**Searching crystals of space group P4/mmm that contain palladium for a given minimum optical phonon frequency**

I ask which of 8 crystals of space group P4/mmm that contain palladium has a minimum optical phonon frequency of 67.93 cm⁻¹, within 1.00 cm⁻¹, and calculate the minimum optical phonon frequency for one candidate at a time with HSE06 in the unnamed code. The bulk modulus of each candidate is known from earlier calculations and is listed below.

| candidate | bulk modulus (GPa) |
|---|---|
| In4CoPd | 91.3 |
| Y3Zn2Pd | 68.7 |
| In4AuPd | 78.6 |
| In4NiPd | 88.6 |
| NiPd2Sn | 168.3 |
| La2CuPd | 60.2 |
| Pd4SiGe | 159.2 |
| InAuPd2 | 147.0 |

I choose candidates with the help of earlier results for crystals of space group P4/mmm that contain palladium: in these, the bulk modulus and the minimum optical phonon frequency mostly rise together, so a higher bulk modulus points to a higher minimum optical phonon frequency.

Beginning with InAuPd2, I get 97.46 cm⁻¹. Since the result lies above the target, I choose a candidate with a lower bulk modulus. It is In4AuPd (78.6 GPa), and the result is 68.26 cm⁻¹. This crystal fits 67.93 cm⁻¹, and it ends the search after two runs.